# Crystals of three elements: picking a crystal by its volume per atom

Find one of 12 crystals of three elements whose volume per atom is 14.585 Å³, within 0.600 Å³. You compute the candidates one after another using PBE in GPAW. Here is the known mean atomic mass of each candidate.

```
candidate,mean atomic mass (u)
AlCuIr (Fmmm),94.25
Ir3Te5Se (Cm),143.74
Hf2S3O (P2_1),78.19
Mg6TeS5 (P3m1),36.14
KPbBr3 (cubic perovskite),97.20
NaSbO3 (Pnma),38.55
SiPbB12 (P4/mmm),26.07
Li4RhH4 (I4/m),14.97
CeHfO4 (P4/mmm),63.77
Hf3AlN (Cmcm),115.29
RuWSi2 (Heusler),85.27
NiSiGe (half-Heusler),53.14
```

Earlier results for crystals of three elements show that a higher mean atomic mass mostly goes with a larger volume per atom. We use this to choose the next candidate.

KPbBr3 comes first, with a volume per atom of 42.527 Å³.

That is too high, so the next candidate has a lower mean atomic mass: Li4RhH4, with 14.97 u. It gives 9.000 Å³.

Joining the last two results by a straight line, you expect the target at a mean atomic mass of about 28.67 u. You pick SiPbB12, at 26.07 u, and get 10.412 Å³.

A straight line through the last two results puts the target at a mean atomic mass of about 58.87 u. Of the candidates left, CeHfO4 comes nearest with 63.77 u, and it gives 12.287 Å³.

To raise the value, you take RuWSi2, with a higher mean atomic mass (85.27 u), and obtain 13.556 Å³.

The last two points suggest, on a straight line, a mean atomic mass of roughly 102.70 u. Among the remaining crystals AlCuIr is closest, at 94.25 u. Its result is 14.202 Å³.

The value is close enough to 14.585 Å³, so this crystal is the answer.